The aim is a volume per atom of 16.22 Å³ for CaFeSO (P6_3mc), within 0.02 Å³. The biaxial strain in the (11-20) plane required is searched for with PBEsol in the unnamed plane-wave code. Calculations are available for -1, 0, +1 and +2 % only.

At +2 %, the first run yields 16.64 Å³. The result is too high, and stretching a crystal usually gives it more volume. The next setting is therefore 0 %, for which 16.36 Å³ is obtained. The target is estimated at about -1.0 % by a straight line through the last two points. A run at -1 %, the nearest available setting, gives 16.21 Å³. With this, the tolerance is satisfied. In total, three runs were made.